This entry records a search over pressure for ZnAlAuO4 (R3m). The target is a lattice parameter c of 24.8728 Å, within 0.0300 Å, and each run is a PET-OMat-S calculation in UPET 0.3.1. The available runs cover 0, 4, 8 and 16 GPa and nothing in between.

My first calculation is at 0 GPa. It gives 25.5448 Å.

With the value too high, I used what is known from physics: pressure usually shortens the lattice parameters. That pointed me to 4 GPa, and the run gave 25.3499 Å.

Drawing a straight line through the last two results puts the target at about 13.8 GPa. At 16 GPa, the nearest setting I can use, the result is 24.8812 Å.

That is close enough, so no further runs were needed.